Ta2O5 (Pmmn): adjusting the share of O replaced by Si to set the lattice parameter b

To find the share of O replaced by Si at which Ta2O5 (Pmmn) has a lattice parameter b of 13.1130 Å (within 0.0600 Å), I ran PBEsol calculations in the unnamed plane-wave code. We can run the calculations at 0, 2.5, 5 and 10 % and at no other setting.

At 5 %, the first calculation gives 13.3517 Å. The result lies above the target, so a second point is needed to find the direction. At 2.5 % the value is 13.1371 Å. The value is acceptably close to 13.1130 Å, so no further runs are needed.